A crystal with a band gap of 1.9 eV, within a tolerance of 0.1 eV, is sought among 8 crystals that contain scandium. Calculations are performed one crystal at a time, with PBE in the unnamed plane-wave code. Earlier calculations provide the volume per atom for every candidate, as shown below.

```
candidate    structure  volume per atom (Å³)
ScGaAu2S4        P-3m1                 22.01
Sc2TaNbAgAu         Cm                 19.29
ScPO4         I4_1/amd                 10.80
YScTa2O8            C2                 11.91
Sc4Se2SO3           C2                 16.97
ScAgSO           I-4m2                 16.44
ScAl2InO6       P2_1/c                 11.26
ScInCdO4           R3m                 14.15
```

Earlier results for crystals that contain scandium show that those with a larger volume per atom mostly have a smaller band gap. This is used to guide the choice of candidates. Starting with ScInCdO4, a value of 1.2 eV was obtained. Being below the target, the result points to a smaller volume per atom. For ScAl2InO6 (volume per atom 11.26 Å³), the calculation gave 1.9 eV. The value falls within the tolerance, so the search was stopped at this crystal.